## Searching crystals that contain antimony for a wanted minimum direct gap

The question is which of 15 crystals that contain antimony has a minimum direct gap of 0.9 eV, within 0.1 eV. The minimum direct gap is calculated with LAK in VASP, one candidate at a time. The geometries come from a prior relaxation with PBE. Each candidate's mean atomic mass is known beforehand and listed here.

```
candidate      structure  mean atomic mass (u)
AlGa2Sb3          P6_3mc                    89
Al2Ga3Sb5          I-4m2                    87
BiSbAs2O10           P-1                    46
Al3GaSb2As2         Fmm2                    68
Al3GaSb2P2           R3m                    57
AlSb         zinc blende                    74
Sr2NbSbO6           Pmm2                    49
Ga3In3Sb5P            Cm                    99
Al4SbAsP2             Cm                    46
RuSb2               Pnnm                   115
InSbS2O2            Cmmm                    55
TaAg2SbO6            R-3                    61
KSbO2               R-3m                    48
Ga4Sb3As           P-43m                    90
GaInSbAs            P3m1                    95
```

For crystals that contain antimony, earlier results show a smaller minimum direct gap mostly in those with a higher mean atomic mass. The search follows this.

The first candidate is AlGa2Sb3, with a minimum direct gap of 0.6 eV. Since the value is too low, the next choice is AlSb, whose mean atomic mass is lower at 74 u. The result is 2.1 eV. The linear estimate from the last two results is a mean atomic mass of about 86 u. The closest remaining candidate is Al2Ga3Sb5, at 87 u, giving 0.9 eV. This is the crystal in question. The search is finished after three runs.